We look for the biaxial strain in the (001) plane at which Ge5Te4S (Cm) has a density of 5.61 g/cm³. A result within 0.01 g/cm³ of this counts as a match. All runs use r2SCAN in GPAW. The settings available to us are limited to -1.2, 0, +1.2 and +2.4 %, so the search has to stay within these values.

The search starts at 0 %, where the result is 5.69 g/cm³. Let us use what we know from physics. The current value is too high, and stretching a crystal usually lowers its density. That points us toward +2.4 %, and the calculation gives 5.53 g/cm³. If we draw a straight line through the last two results, it meets the target at roughly +1.2 %. We take the closest available setting, +1.2 %, and get 5.61 g/cm³. This is within the tolerance, so we stop. In total the search needed three runs.